The candidates are 12 crystals that contain titanium. The goal is a formation energy of -3.01 eV/atom, within 0.10 eV/atom. Each candidate is calculated separately with MACE-MPA-0 in MACE. The following table lists the mean nearest-neighbour distance of each candidate. These values come from earlier calculations.

| candidate | structure | mean nearest-neighbour distance (Å) |
|---|---|---|
| Zr2TiNbSi4 | Pmm2 | 2.6307 |
| Hf3TiS8 | Pmm2 | 2.4393 |
| Mg3Ti2O7 | Cmc2_1 | 1.9455 |
| HfTi2Ta2N5 | R3m | 2.1725 |
| Sr4ZrHfTi2O12 | Pmm2 | 2.0804 |
| Ti2GeSnC2 | P3m1 | 2.1071 |
| TiCuS2 | R-3m | 2.2379 |
| Ti2TaNbC4 | P4/mmm | 2.1932 |
| YTi2AuO6 | Pmn2_1 | 1.9599 |
| Hf3TiB4 | Cmmm | 2.3624 |
| TiO2 | Pbca | 1.8843 |
| TiMo7 | C2/m | 2.7244 |

Earlier results for crystals that contain titanium show that those with a larger mean nearest-neighbour distance mostly have a higher formation energy. This guides the choice of candidates.

Candidate one is TiMo7. It yields -0.09 eV/atom. Since the value is too high, the next crystal needs a smaller mean nearest-neighbour distance. Ti2GeSnC2 has a mean nearest-neighbour distance of 2.1071 Å. Its calculated value is 0.13 eV/atom. For Ti2GeSnC2, the value went the wrong way. The mean nearest-neighbour distance alone does not determine the result. The search goes on. Since the value is too high, the next crystal needs a smaller mean nearest-neighbour distance. Mg3Ti2O7 has a mean nearest-neighbour distance of 1.9455 Å. Its calculated value is -2.99 eV/atom. Its result matches the target of -3.01 eV/atom within the tolerance. This crystal is the one sought.